For Hf3Nb2C5 (R-3m) I look for the pressure at which the lattice parameter a comes to 3.1907 Å, within 0.0020 Å, using PBEsol calculations in the unnamed code. My calculations are limited to the following settings: 0, 2.5, 5 and 10 GPa.

My first calculation is at 0 GPa. It gives 3.2081 Å. So far the result is too high, and I know that pressure usually shortens the lattice parameters. That points me to 2.5 GPa. It gives 3.1987 Å. If the value changed linearly, the target would be reached at about 4.6 GPa. The closest available setting is 5 GPa. It gives 3.1896 Å. This is near enough to 3.1907 Å, and the search is finished.